At what strain along [1-100] under uniaxial stress does the volume per atom of In4SiGe3O14 (R-3m) reach 10.67 Å³, within 0.01 Å³? We answer this with calculations using PBE in the unnamed plane-wave code. Only the following settings are available for runs: -3, -2, -1 and 0 %.

A first calculation at -1 % yields 10.63 Å³. The value so far is too low. Since stretching a crystal usually gives it more volume, the next setting should be 0 %. The run at 0 % gives 10.67 Å³. We have reached the target of 10.67 Å³ within the tolerance, which ends the search.